We want the pressure at which CoPd3Si2Ge2 (Pm) has a lattice parameter a of 5.55 Å, to within 0.01 Å. The runs below use r2SCAN in GPAW. Only the settings 0, 3, 6 and 9 GPa can be used here, so any value in between has to be judged from these runs.

The first run, at 0 GPa, gives 5.62 Å.
At this point the result is too high. It is known that pressure usually shortens the lattice parameters. Following that, the next run uses 6 GPa, and the value there is 5.57 Å.
From a linear estimate through the last two points, the target should be reached at roughly 8.4 GPa. Running at the nearest setting, 9 GPa, gives 5.55 Å.
That meets the target within the tolerance, which ends the search after three runs.